The question is which of 12 crystals with the half-Heusler structure that contain arsenic has an elastic constant C11 of 300 GPa, within 9 GPa. We calculate the elastic constant C11 with PBEsol in VASP 6.6.1, one candidate at a time. Previous calculations supply the mean nearest-neighbour distance of each candidate. They are summarised in the following table.

| candidate | mean nearest-neighbour distance (Å) |
|---|---|
| MgNiAs | 2.477 |
| NbFeAs | 2.439 |
| ZnCuAs | 2.518 |
| HfRhAs | 2.600 |
| MgAgAs | 2.684 |
| TiIrAs | 2.544 |
| LiZnAs | 2.547 |
| NaSrAs | 3.094 |
| CaAuAs | 2.809 |
| ScNiAs | 2.494 |
| LiHgAs | 2.716 |
| MnPtAs | 2.565 |

Earlier results for crystals with the half-Heusler structure that contain arsenic show that those with a larger mean nearest-neighbour distance mostly have a lower elastic constant C11. We use this to guide the choice of candidates. We started with LiZnAs, which gives 110 GPa. This falls short of the target. A candidate with a smaller mean nearest-neighbour distance is needed, and NbFeAs, with a mean nearest-neighbour distance of 2.439 Å, gives 356 GPa. A linear estimate from the two most recent results gives a mean nearest-neighbour distance of about 2.464 Å. The nearest remaining crystal is MgNiAs, with 2.477 Å, and it gives 159 GPa. The search has ended without a match. Taken together, the results so far and the rule that guided the search place the wanted crystal at mean nearest-neighbour distance between 2.439 Å and 2.477 Å, but none of the untried candidates falls in that range. The nearest result came from NbFeAs, at 356 GPa.